The question was at which pressure the lattice parameter a of Fe2Co2Ni (C2/m) reached 8.1942 Å, within 0.0080 Å. We answered it with EAM calculations in LAMMPS 22 Jul 2025. We could run the calculations at 0, 2.5, 5 and 10 GPa and at no other settings.

The search began at 5 GPa, which gave 8.2689 Å. So far the result was too high. It is known that pressure usually shortens the lattice parameters. That pointed to 10 GPa as the next setting. The run gave 8.1985 Å. This lay within the tolerance of the target, so we stopped.